The question was which of 14 crystals of three elements had a band gap of 1.078 eV, within 0.100 eV. The band gap was calculated for one candidate at a time with HSE06@PBE in GPAW. The geometries used here came from an earlier relaxation with rev-vdW-DF2.

For all candidates, the mean atomic mass was known beforehand:

```
candidate  structure  mean atomic mass (u)
Ge3SnS4           Pm                  58.1
Al5BN6         P-62m                  19.1
PdSeO3        P2_1/m                  46.7
Sn2SeS        Pmn2_1                  87.1
Ag2TeO3         Pma2                  65.2
Mo2Se3S         P3m1                  76.8
WMo3Te8        P-6m2                 124.4
B8PN7           Fmm2                  13.5
CdSnS2           R3m                  73.8
CdBi4Te7       P-3m1                 153.5
Mo2SeS3         P3m1                  61.2
CdSn3S4         C2/m                  74.6
WTeSe           Pnnm                 130.1
MgPb3O4         I4mm                  88.7
```

Among crystals of three elements, a higher mean atomic mass had mostly gone with a smaller band gap in earlier results. The choice was guided by this.

1. For the first candidate, Mo2SeS3, the result was 1.272 eV.
2. Since the value exceeded the target, the next candidate was Ag2TeO3, with a higher mean atomic mass of 65.2 u. Its result was 2.402 eV.
3. Ag2TeO3 went against the expected trend, moving away from the target, which showed that more than the mean atomic mass mattered. To bring the value down, WMo3Te8 was calculated next, its mean atomic mass being 124.4 u and thus higher. The result was 1.087 eV.

The crystal therefore met the requirement, and the search stopped here.